Task: among 12 crystals that contain scandium, find one with an energy of the first bright exciton of 5.519 eV ± 0.080 eV. Candidates are calculated one by one with HSE06+BSE in VASP. Geometries: relaxed earlier with r2SCAN. From earlier calculations, the refractive index at 589 nm with excitons is available for every candidate. These values are tabulated below.

```
candidate         refractive index at 589 nm, with excitons
ScAlO3 (R3c)                                           2.06
Sc2Si2O7 (C2/m)                                        1.91
ScTaO4 (P2/c)                                          2.28
ScPO4 (I4_1/amd)                                       1.94
ScZnGaO4 (R3m)                                         2.01
ScVO4 (I4_1/a)                                         2.43
Sc2Ge2O7 (C2/m)                                        1.96
ScNbO4 (P2/c)                                          2.35
ScNbO4 (I4_1/a)                                        2.37
ScVO4 (Cmcm)                                           2.19
ScBO3 (R-3c)                                           1.98
Sc2SiSnO7 (Cm)                                         1.99
```

Earlier results for crystals that contain scandium show that those with a higher refractive index at 589 nm with excitons mostly have a lower energy of the first bright exciton. This trend, which holds for crystals that contain scandium, was used to guide the choice. ScZnGaO4 is calculated first: 3.774 eV. This is too low, so a crystal with a lower refractive index at 589 nm with excitons is taken next: ScPO4, with 1.94. It gives 5.939 eV. A straight line through the last two results puts the target at a refractive index at 589 nm with excitons of about 1.95. Of those left, Sc2Ge2O7 comes nearest (1.96) and gives 5.501 eV. The crystal sought is therefore this one. No further candidates were examined.